# Identifying a crystal with a given formation energy among crystals that contain niobium

The target is a formation energy of -1.0532 eV/atom ± 0.0600 eV/atom. Among 10 crystals that contain niobium, candidates are calculated one by one using PBEsol (VASP). From earlier calculations, the candidates have the following volumes per atom:

| candidate | volume per atom (Å³) |
|---|---|
| NbVIr2O8 (Immm) | 10.70 |
| NbSi3C4 (P-4m2) | 11.27 |
| Nb4CN4 (I4/m) | 11.30 |
| NbFe3 (Cu3Au type) | 11.89 |
| Nb8Ni2SiSb (P422) | 16.43 |
| HfTi2Nb2C2N3 (Imm2) | 10.48 |
| NbRu2 (cubic Laves) | 15.15 |
| Ta2NbCN2 (P3m1) | 10.85 |
| TiNb2N3 (P-3m1) | 10.10 |
| TiNbMoN3 (P3m1) | 9.88 |

Previous results for crystals that contain niobium establish a tendency for the formation energy to be higher where the volume per atom is larger. The search makes use of this.

The first candidate, HfTi2Nb2C2N3, gives a formation energy of -1.3262 eV/atom. The value falls short of the target. Nb4CN4, whose volume per atom is larger at 11.30 Å³, is calculated next. It gives -1.0264 eV/atom. This is the crystal that was sought, and the search ends.